### Search over strain along [001] under uniaxial stress for a target uniaxial stress of Na2MgSe2 (Ibam)

Using SIESTA with LDA, I looked for the strain along [001] under uniaxial stress at which the uniaxial stress of Na2MgSe2 (Ibam) came to -0.5 GPa, allowing a deviation of 0.1 GPa. Runs were possible at -2.4, -1.2, +1.2 and +2.4 % and at no other settings.

I started at +2.4 %, which gave 0.8 GPa. Since more stretching needs more tensile stress and the current value was too high, the next run went to -1.2 %. That run gave -0.4 GPa. Since that was close enough to -0.5 GPa, no further runs were needed.